In this example, the question is at which biaxial strain in the (110) plane the band gap of Rb2S (antifluorite) reaches 3.023 eV, within 0.007 eV. To answer it, we run calculations with HSE06 in PySCF. Before these calculations, the crystal structures had been relaxed with PBEsol. In this tutorial, the only settings we can run are -1.2, 0, +1.2 and +2.4 %.

The first calculation, at +2.4 %, gives 2.915 eV. At this point the search has one direction open: the first run used an end setting and its value was too low. So 0 % is next, and it gives 3.021 eV. This result is close enough to the target of 3.023 eV, and the search stops here after two runs.